# Tuning the lattice parameter c of HfS2 (CdI2 type) through the share of S replaced by Te

To find the share of S replaced by Te that brings the lattice parameter c of HfS2 (CdI2 type) to 6.700 Å within 0.030 Å, a series of r2SCAN+D3(BJ) calculations was run in the unnamed plane-wave code. Calculations are, however, available only at 0, 25, 62.5, 87.5 and 100 %, so the answer must be drawn from these settings alone.

We begin at 25 %, which gives 6.323 Å.
This is too low, and a single run does not show in which direction to proceed, so a second run is made at 62.5 %. It gives 6.680 Å.
This agrees with the target of 6.700 Å to within the tolerance, and the search ends after two runs.